TiAl3 (I4/mmm): finding the biaxial strain in the (001) plane that gives a chosen Fermi velocity

We seek the biaxial strain in the (001) plane at which the Fermi velocity of TiAl3 (I4/mmm) comes to 5.2 ×10⁵ m/s, within 0.1 ×10⁵ m/s. Each run is a calculation with LDA in VASP 6.6.1. The structures used here come from an earlier relaxation with PBEsol. Calculations can be run only at the settings -3, -1.5, 0, +1.5 and +3 %.

The search starts at −1.5 %, where the value is 4.8 ×10⁵ m/s. The value falls short of the target. To learn the direction, we try −3 %, which gives 5.2 ×10⁵ m/s. The target is reached at −3 %, where the value is 5.2 ×10⁵ m/s. This took two runs.